## Finding the biaxial strain in the (0001) plane that gives La2SO2 (P-3m1) the wanted maximum zone-centre phonon frequency without LO shift

We want the biaxial strain in the (0001) plane at which La2SO2 (P-3m1) has a maximum zone-centre phonon frequency without LO shift of 421 cm⁻¹, within 1 cm⁻¹. The calculations for this are done with PBEsol in VASP. Only the settings 0, +1.5, +3 and +4.5 % can be used for the runs, so we have to pick from this list.

We start at 0 % and get 404 cm⁻¹. Here is what we know so far: the first run used the end of the range, and its value is too low. The remaining settings all lie on one side of it. Trying +1.5 % next, we get 412 cm⁻¹. A linear estimate based on the last two runs points to about +3.2 %. At +3 %, the nearest available setting, the result is 421 cm⁻¹. This result is within the tolerance, and we are done after three runs.